Target: a density of 4.48 g/cm³ for Sr2I2O (Ibam), to within 0.02 g/cm³. Variable: share of Sr replaced by Ba. Calculations: PBE, VASP 6.6.1. Calculations are available only at 0, 25, 50, 75 and 100 %.

At 25 %, the calculation yields 4.55 g/cm³.

This is too high. The direction of the dependence is not yet known, so a second run is made at 75 %. It gives 4.71 g/cm³.

The straight line through the previous two results meets the target at roughly 3 %, so the next run is at 0 %, the closest setting available. It gives 4.47 g/cm³.

This meets the target within the tolerance. No further runs were made.

Runs are tabulated below in the sequence in which they were performed.

| share replaced (%) | density (g/cm³) |
|---|---|
| 25 | 4.55 |
| 75 | 4.71 |
| 0 | 4.47 |